## Screening crystals that contain cerium by elastic constant C13

The target is an elastic constant C13 of 34.6 GPa, with a tolerance of 2.0 GPa, among 10 crystals that contain cerium. Each candidate is calculated separately with MACE-MPA-0 in MACE. The mean nearest-neighbour distance of each candidate is already known from earlier calculations:

```
candidate            mean nearest-neighbour distance (Å)
CeYO3 (P3m1)                                      2.3300
CeTiSO2 (P4/mmm)                                  2.2133
CeCu2BiSe2O2 (P4mm)                               2.4344
CeTi2Si2Sb (P4mm)                                 2.7363
CeIn3Hg2Rh (P-4m2)                                2.9102
Ce2CuS4 (I4/mmm)                                  2.5174
CeScO3 (P3m1)                                     2.1887
CeAsO (P4/nmm)                                    2.3641
CeGd2O3 (I-4m2)                                   2.3283
Ce2CoO4 (I4/mmm)                                  2.0878
```

Earlier results for crystals that contain cerium show that those with a larger mean nearest-neighbour distance mostly have a lower elastic constant C13. That guides the choice of the next candidate.

Starting with CeGd2O3, the calculated elastic constant C13 is 59.6 GPa. The last result lies above the target. Going to a larger mean nearest-neighbour distance, the choice is Ce2CuS4 with 2.5174 Å, giving 39.8 GPa. The result is above the target, so I moved to a crystal with a larger mean nearest-neighbour distance, namely CeTi2Si2Sb at 2.7363 Å. It gives 34.1 GPa. That result is within the tolerance of the target, so this is the crystal the search was after.